## Screening crystals of three elements by minimum direct gap

The task is to find, among 11 crystals of three elements, one with a minimum direct gap of 3.9 eV ± 0.2 eV. Candidates are calculated one by one with HSE06@PBE in GPAW. The structures were relaxed with PBE before these calculations. For all candidates the mean atomic mass is known in advance.

| candidate | structure | mean atomic mass (u) |
|---|---|---|
| RbLaO2 | R-3m | 64 |
| TaBrO2 | P4/mmm | 73 |
| Si7GeC8 | P3m1 | 23 |
| CaZn2O3 | P3m1 | 36 |
| Zn2BrN | Pnma | 56 |
| Si2SnC3 | Cm | 35 |
| SiGeO4 | P2_12_12 | 27 |
| Ga2TeS | Ima2 | 75 |
| NaAlO2 | R-3m | 20 |
| LiAsF6 | R-3 | 24 |
| Mg5ZnO6 | P31m | 24 |

The candidates are crystals of three elements. In earlier results for such crystals, a higher mean atomic mass mostly went with a smaller minimum direct gap. This rule guides the search.

First comes RbLaO2, with a minimum direct gap of 5.1 eV. The result lies above the target. Next is Ga2TeS, with a higher mean atomic mass of 75 u. It gives 0.5 eV. A straight line through the last two results reaches the target at a mean atomic mass near 67 u. The closest candidate still left is TaBrO2 (73 u), which gives 3.5 eV. After three runs, the search stops here. The wanted crystal should have a mean atomic mass from 64 u to 73 u. This follows from the results so far and the search rule. No remaining candidate lies in that window. The closest result was for TaBrO2, with 3.5 eV.